Calculations with PBE in the unnamed code, made one candidate at a time, are used to find which of 14 crystals of space group I4/mcm reaches a density of 3.8 g/cm³, within 0.5 g/cm³.

For every candidate, the mean atomic mass is known in advance:

| candidate | mean atomic mass (u) |
|---|---|
| ZnGeN3 | 36 |
| Na2Sc | 30 |
| NaSb2 | 89 |
| Sr2Be | 61 |
| InHgSe2 | 118 |
| GaBiSe3 | 103 |
| VN2 | 26 |
| Os | 190 |
| Ba | 137 |
| Sr | 88 |
| Ta5AlB2 | 119 |
| Be2S | 17 |
| Rb2Mg | 65 |
| Rb4BaSe3 | 90 |

Among crystals of space group I4/mcm, a higher mean atomic mass has usually gone hand in hand with a higher density. That pattern steers the search.

For GaBiSe3, the first crystal calculated, the density is 6.9 g/cm³.

Since the value is above the target, a crystal with a lower mean atomic mass comes next. Rb2Mg, whose mean atomic mass is 65 u, yields 1.8 g/cm³.

Joining the last two results with a straight line gives a mean atomic mass of about 80 u for the target, and among the remaining crystals Sr (88 u) lies nearest. Its result is 2.5 g/cm³.

Since the value is below the target, a crystal with a higher mean atomic mass comes next. Rb4BaSe3, whose mean atomic mass is 90 u, yields 4.0 g/cm³.

That settles it: this is the crystal that meets the target of 3.8 g/cm³.